Crystals that contain arsenic: screening by minimum optical phonon frequency

Which of 14 crystals that contain arsenic has a minimum optical phonon frequency of 177 cm⁻¹, within 5 cm⁻¹? The minimum optical phonon frequency is calculated with PET-OMat-S in UPET, one candidate at a time. Known bulk modulus of the candidates, from earlier calculations:

```
candidate	bulk modulus (GPa)
Al4SbAs2P (Pmm2)	64.75
Mn2Cu2SbAs (P4mm)	106.19
Ga5AsP3N (Imm2)	81.96
TiAlAs (Fdd2)	108.74
Li2Zn2AsP (R3m)	58.98
Al2SbAs (Pmn2_1)	56.95
AlB2AsP2 (I-4m2)	117.32
In8AsN7 (R3)	98.26
Al4Ga4Sb5As3 (P3m1)	50.07
NbVAsP (Imm2)	156.07
AlIn4As5 (Cm)	51.34
LiZnAsO4 (I-4)	54.36
In4Sb2AsP (R3m)	42.05
Al4Ga3Sb5As2 (R3m)	49.71
```

Among crystals that contain arsenic, a higher bulk modulus has mostly gone with a higher minimum optical phonon frequency in earlier results. The choice of the next candidate relies on this, within crystals that contain arsenic only.

First candidate: Al2SbAs, giving 61 cm⁻¹. Too low: the search moves to a higher bulk modulus, choosing AlB2AsP2 (117.32 GPa). The result is 159 cm⁻¹. The result falls short of the target. Next is NbVAsP, whose bulk modulus is higher at 156.07 GPa, and it gives 175 cm⁻¹. This crystal is the one sought, and the search ends after three runs.